# The work function of films with (100) faces and the search for a match

Among 10 films with (100) faces, we seek one whose work function is 4.825 eV, within 0.060 eV. Calculations with PBEsol in VASP check the candidates one at a time.

Earlier calculations give the mean nearest-neighbour distance of each candidate. The table lists them.

```
candidate,crystal structure,film,mean nearest-neighbour distance (Å)
RuAs2(100),Pnnm,10.9 Å,2.39
KNi2Se2(100),I4/mmm,7.7 Å,2.49
Nb2AsP(100),Imm2,5.0 Å,2.47
CuAgRu(100),I4mm,6.6 Å,2.48
Ni2Ir3(100),C2/m,7.5 Å,2.52
Sc2Ni2Sn(100),P4/mbm,7.0 Å,2.54
La2CdRh2(100),P4/mbm,11.4 Å,2.74
Fe3Co(100),Pmma,7.9 Å,2.39
SmRuSi(100),P4/nmm,4.2 Å,2.50
TiTaSi2(100),Immm,5.3 Å,2.56
```

Among films with (100) faces, a larger mean nearest-neighbour distance mostly goes with a smaller work function, according to earlier results. The search uses this to pick the next candidate.

The search begins with CuAgRu(100). The calculation gives 4.630 eV.

That falls short. Next is Nb2AsP(100), whose mean nearest-neighbour distance is smaller at 2.47 Å. The calculation yields 4.618 eV.

Nb2AsP(100) breaks the rule of thumb. Its result is further from the target. Other things besides the mean nearest-neighbour distance matter. The search continues. To bring the value up, we need a smaller mean nearest-neighbour distance. RuAs2(100) has 2.39 Å and gives 4.820 eV.

That is close enough to 4.825 eV. The search among the crystals ends here.